The task is to find which of 9 crystals that contain oxygen has a net spin moment per atom of 0.20 μB, within 0.05 μB. The net spin moment per atom is calculated for one candidate at a time, with optB88-vdW in SIESTA 5.4.2. Earlier calculations give the density of states near the Fermi level of each candidate. The table lists them.

```
candidate,DOS within 0.2 eV of the Fermi level (states/eV per atom)
FeClO (Pmmn),0.96
BaCaRu2O6 (I-42m),0.52
MnO (rock salt),0.48
TiTaN2O (Fmmm),0.45
V2AgSbO6 (R3),0.63
CaRu2PbO6 (I-42m),0.64
Ba2TaRuO6 (P4/mmm),0.36
FeCoO4 (P2/m),0.67
Zn2CdCuO4 (Pm),0.23
```

Earlier results cover crystals that contain oxygen. In them, a larger net spin moment per atom usually accompanies a higher density of states near the Fermi level. That trend guides which candidate comes next.

1. The opening candidate is Ba2TaRuO6, with a result of 0.08 μB.
2. The value falls short. A higher density of states near the Fermi level should help. TiTaN2O has 0.45 states/eV per atom and gives 0.20 μB.

That is the crystal looked for. No further candidates are needed.